# Selection among crystals that contain oxygen by effective electron mass

The aim is to identify, among 11 crystals that contain oxygen, a crystal whose effective electron mass is 0.244 mₑ within 0.020 mₑ. Candidates are calculated sequentially with PBE+D3(BJ), using VASP 6.6.1. Before these calculations, all structures were relaxed with PBEsol. The table below lists the minimum direct gap of each candidate, taken from earlier calculations.

| candidate | minimum direct gap (eV) |
|---|---|
| SiO2 (C2) | 5.73 |
| K5AuI2O2 (Pbam) | 2.14 |
| KLaSn2O6 (P4/mmm) | 2.05 |
| BaSn2PbO6 (Amm2) | 1.83 |
| InGaZnO4 (R3m) | 1.27 |
| SiGe3O8 (P2/m) | 2.15 |
| MgZnO2 (Cm) | 1.97 |
| SiGe2SnO8 (Imm2) | 1.77 |
| LiAgCO3 (Cc) | 2.55 |
| LaLuAl2O6 (P4/nbm) | 3.55 |
| MgZnSi2O6 (R3) | 4.80 |

Earlier results show that for crystals that contain oxygen the effective electron mass is mostly larger when the minimum direct gap is larger. The choice of candidates follows this trend.

The search begins with InGaZnO4, which gives 0.197 mₑ. As the result lies below the target, SiGe2SnO8 is chosen next for its larger minimum direct gap of 1.77 eV. It yields 0.254 mₑ. The value is within the tolerance of the target, so this is the crystal that was looked for, and two runs were needed.